The question here is at which pressure the lattice parameter c of SiO2 (rutile) reaches 2.6763 Å, within 0.0007 Å. We answer it with PET-OMat-S calculations in UPET 0.3.1. The set of settings that can be run is fixed to 0, 2, 4 and 8 GPa.

The first run, at 0 GPa, gives 2.6892 Å. Running 4 GPa next gives 2.6828 Å. This setting was chosen because the value was too high and pressure usually shortens the lattice parameters. From the last two runs, a linear estimate lands at about 8.1 GPa. The closest setting we have is 8 GPa. There the value is 2.6761 Å. This is within the tolerance of the target, so the search stops here.